At what pressure is the mean nearest-neighbour distance of Sn (bcc) equal to 3.258 Å, within 0.004 Å? We settle this with MACE-MPA-0 calculations in MACE. Keep in mind that the runs are limited to 0, 1.5, 3 and 4.5 GPa.

Starting at 0 GPa, we obtain 3.287 Å.

So far the result is too high. We know that pressure usually brings the atoms closer together. That points us to 3 GPa, and this run gives 3.230 Å.

Going by a straight line through the two latest runs, the target sits at about 1.5 GPa. We run at 1.5 GPa and obtain 3.257 Å.

That is within the tolerance, so the search ends here after three runs.